At which biaxial strain in the (0001) plane does the strain normal to the plane of Ni2Ge (P6_3/mmc) come to −0.842 %, within 0.100 %? I used WC calculations in SIESTA to find out. I can only run the calculation at the following settings: -2, -1, +1 and +2 %.

My first run was at +2 %, and the result is −1.218 %.

So far the value is too low. Since a crystal that is stretched in a plane usually gets thinner across it, I moved to −1 %, which gives 0.773 %.

Drawing a straight line through the last two points puts the target at about +1.4 %. At +1 %, the closest available setting, the result is −0.791 %.

That result lies close enough to the target of −0.842 %, and the search stops after three runs.